The transverse strain of GaRu2Bi (P2_1) should come to 0.33 %, within 0.06 %. The question is which strain along [100] under uniaxial stress achieves this, and PBEsol calculations in VASP 6.6.1 settle it. Runs were possible at a fixed set of values, namely -1.5, -0.75, +0.75 and +1.5 %.

We start at +1.5 %. The result is −0.54 %. A known effect guides the next step: a crystal that is stretched in one direction usually shrinks across it. The value so far is too low. So the search moves to −0.75 %. That run gives 0.29 %. That counts as a match for 0.33 %. The search stops after two runs.